The aim is a defect formation energy of 4.062 eV (within 0.200 eV) among 12 sodium vacancies. PBE calculations in GPAW 26.7.0 treat one candidate at a time.

From earlier calculations, the outward shift of the neighbours of every candidate is already known and is given in the following table.

\begin{tabular}{lrrr}
\hline
candidate & crystal structure & defect & mean outward shift of neighbours (Å) \\
\hline
Na5AgF6 & P2/m & Na vacancy (site 3 of 3), cell of 23 atoms & 0.131 \\
NaAlO2 & R-3m & Na vacancy, +1.2\% biaxial strain in the (0001) plane, cell of 27 atoms & 0.043 \\
NaBiBr2F2 & P4mm & Na vacancy, +2\% biaxial strain in the (001) plane, cell of 23 atoms & 0.115 \\
NaCuSe & Cmme & Na vacancy, +0.8\% biaxial strain in the (110) plane, cell of 23 atoms & -0.035 \\
NaAlGe & P4/nmm & Na vacancy, cell of 23 atoms & -0.052 \\
NaScO2 & R-3m & Na vacancy, cell of 27 atoms & 0.066 \\
Na2Al2SiGe & P4mm & Na vacancy (next to 4 Al, 1 Ge, 4 Na and 4 Si), cell of 23 atoms & -0.052 \\
Na2SeO4 & Fddd & Na vacancy, cell of 27 atoms & 0.130 \\
NaBr & R-3m & Na vacancy, +1.5\% biaxial strain in the (111) plane, cell of 31 atoms & 0.117 \\
KNaCl2 & R-3m & Na vacancy, cell of 27 atoms & 0.215 \\
NaAgCl2 & P2/m & Na vacancy (site 2 of 2), cell of 23 atoms & 0.058 \\
Na3BrCl2 & P-6m2 & Na vacancy (next to 6 Cl), cell of 23 atoms & 0.136 \\
\hline
\end{tabular}

Guided by earlier results for sodium vacancies, in which a larger outward shift of the neighbours mostly accompanies a higher defect formation energy, the search picks candidates accordingly. The calculation for the Na vacancy in KNaCl2 comes first and returns 4.870 eV. A smaller outward shift of the neighbours is needed, and the Na vacancy in Na3BrCl2 (0.136 Å) is calculated next, returning 4.081 eV. Since this agrees with the target of 4.062 eV, the search ends with this crystal.